# Finding the share of Hf replaced by Zr at which HfInN2 (P4/nmm) reaches a target density

This part of the report searches for the share of Hf replaced by Zr that gives HfInN2 (P4/nmm) a density of 9.79 g/cm³, within 0.20 g/cm³, based on calculations with r2SCAN in the unnamed code. Only the settings 0, 25, 50, 75 and 100 % were available for the runs.

Starting at 50 %, the calculation returns 9.38 g/cm³. This is too low, and one run alone does not show which way to go, so a second run was made at 0 %, which gives 10.95 g/cm³. Since the results at 0 % and 50 % lie on either side of the target, the next step is 25 %, which lies between them and gives 10.16 g/cm³. Neither 25 % nor 50 % meets the tolerance, although the target of 9.79 g/cm³ lies between their results and the two settings are neighbours. The closest result is 10.16 g/cm³, from 25 %. Drawing a straight line between both results gives about 37 % for the target.